The volume per atom of Ga4B3P7 (Cm) depends on the strain along [001] under uniaxial stress. Using PBE in VASP, we search for the setting that brings it to 16.47 Å³, within 0.03 Å³. Only the settings -1.5, 0, +1.5 and +3 % can be used in the calculations.

The first run, at +1.5 %, gives 16.64 Å³. Because the current value is too high and stretching a crystal usually gives it more volume, the setting is moved accordingly. The run at -1.5 % gives 16.30 Å³.

The last two runs suggest, by a linear estimate, a setting of about 0.0 %. The closest one available is 0 %, and it yields 16.47 Å³. This agrees with the target of 16.47 Å³ within the tolerance, which concludes the search after three runs.